Calculations with WC, run in SIESTA, can tell us at which pressure the band gap of BeCdNCl (P3m1) comes to 0.68 eV, within a tolerance of 0.01 eV. It helps to keep in mind that the calculations cover just 0, 5, 10 and 20 GPa, and nothing beyond these settings.

We begin at 0 GPa, which gives 0.57 eV.
The first run already used a setting at one end of the available range, and its result came out too low. That leaves only settings on one side to try, so the next run uses 5 GPa. It gives 0.61 eV.
If the result changed in a straight line, the target would lie at about 13.8 GPa. The run at 10 GPa, the nearest available setting, gives 0.66 eV.
Still short of the target, we push on to 20 GPa. The run there yields 0.68 eV.
The target of 0.68 eV has now been reached closely enough, and the search finishes after four runs.